## Search among crystals that contain indium for a given density

Target: a density of 6.82 g/cm³, within 0.30 g/cm³, among 15 crystals that contain indium. Candidates are run one by one with PBEsol in GPAW 26.7.0.

The mean atomic mass of each candidate is already known:

```
candidate,structure,mean atomic mass (u)
CaIn2C2,P2/m,58.75
InSe,Pnma,96.90
KIn2SbC,P4mm,80.50
InP,zinc blende,72.90
Al2GaInSb4,Cm,90.69
InAuPd2,P-3m1,131.16
In3Au,C2/m,135.36
InB3As2N2,P3m1,40.64
ZnIn2Se4,I-42m,87.27
ZnInSb,P4/nmm,100.65
GaInAs2,Cm,83.60
InCuF4,Cmmm,42.39
InCu2Au,F-43m,109.72
InGeBiTe4,I-4m2,129.55
AlIn,zinc blende,70.90
```

Earlier results show a pattern for crystals that contain indium. Those with a higher mean atomic mass mostly also have a higher density, which guides the next pick. The search starts with InB3As2N2, which gives 5.52 g/cm³. Too low, so next is CaIn2C2, with its higher mean atomic mass (58.75 u). It comes out at 5.53 g/cm³. Below the target. A higher mean atomic mass is tried with InP (72.90 u), which gives 4.79 g/cm³. Against the rule of thumb, InP moved the result away from the target, so mean atomic mass alone does not decide. The search continues. To bring the value up, InSe follows, whose mean atomic mass of 96.90 u is higher. Result: 6.34 g/cm³. A linear estimate gives a mean atomic mass of about 104.33 u. The closest remaining candidate is ZnInSb, at 100.65 u, with 7.02 g/cm³. The match to 6.82 g/cm³ identifies this crystal as the one sought. Five runs were made in all.